Worked example: finding the biaxial strain in the (001) plane at which Ni3Pd2RuSi3 (Amm2) reaches a chosen density

In this exercise we ask at which biaxial strain in the (001) plane the density of Ni3Pd2RuSi3 (Amm2) reaches 8.770 g/cm³, within 0.010 g/cm³. We answer it with PBEsol calculations in GPAW 26.7.0. Only the settings -1.5, 0, +1.5 and +3 % are open to us, so we work with these.

The first run, at 0 %, gives 8.670 g/cm³.

The value so far is too low. Since stretching a crystal usually lowers its density, the next setting should be −1.5 %. It gives 8.769 g/cm³.

That is within the tolerance of the target, so no further runs are needed.